For Si3Ge (R3m), we seek the biaxial strain in the (0001) plane giving a density of 3.304 g/cm³, with a tolerance of 0.010 g/cm³, from LDA calculations carried out in CP2K 2026.2. Calculations are available only at -2, -1, 0, +1 and +2 %.

We begin at -2 %, which gives 3.351 g/cm³. It is known that stretching a crystal usually lowers its density. As the result was too high, the search moved to -1 % and obtained 3.298 g/cm³. With this, the search for 3.304 g/cm³ is complete after two runs.